The question here is at which biaxial strain in the (001) plane the density of states near the Fermi level of TiCd (P4/nmm) reaches 0.65 states/eV per atom, within 0.01 states/eV per atom. Calculations with PBEsol in VASP are used to answer it. Only the settings 0, +1, +2 and +3 % were available for the runs.

At 0 %, the first run yields 0.61 states/eV per atom. Because the opening run already used the outermost setting and came out too low, the search could move in one direction only. The next run used +2 %, with the result 0.70 states/eV per atom. Linear estimation from the last two runs gives about +0.9 %. Of the available settings, +1 % lies nearest, and it yields 0.65 states/eV per atom. The tolerance is satisfied at this point, which concludes the search.